## A search among crystals of space group Cm for a given density

To find a crystal among 9 crystals of space group Cm whose density equals 4.22 g/cm³ within 0.07 g/cm³, we calculated the density candidate by candidate using SevenNet-l3i5 in SevenNet.

For all candidates, the mean atomic mass is available in advance and is summarized below.

| candidate | mean atomic mass (u) |
|---|---|
| ZnCd4HgTe3Se3 | 111.28 |
| MnAlGaFeF10 | 28.39 |
| Mg3ZnO4 | 25.29 |
| Al2In4As5P | 76.57 |
| Si5Ge6Sn | 57.91 |
| Si5Ge6Pb | 65.28 |
| Al2GaIn5As2P6 | 64.59 |
| Zn3CuO4 | 40.46 |
| Mg2SnSe2O2 | 51.04 |

Among crystals of space group Cm, earlier results indicate that a higher mean atomic mass is mostly accompanied by a higher density. This relation was used to select the next candidate.

1. We began with Mg2SnSe2O2, for which the calculation yields 3.79 g/cm³.
2. As the value lies below the target, the search continued with Si5Ge6Pb, which has a higher mean atomic mass of 65.28 u and gives 4.62 g/cm³.
3. A straight line through the last two results puts the target at a mean atomic mass of about 58.42 u. Of the candidates left, Si5Ge6Sn comes nearest, with 57.91 u. It gives 4.19 g/cm³.

The crystal thus meets the target of 4.22 g/cm³ within the tolerance and is the one the search was aimed at.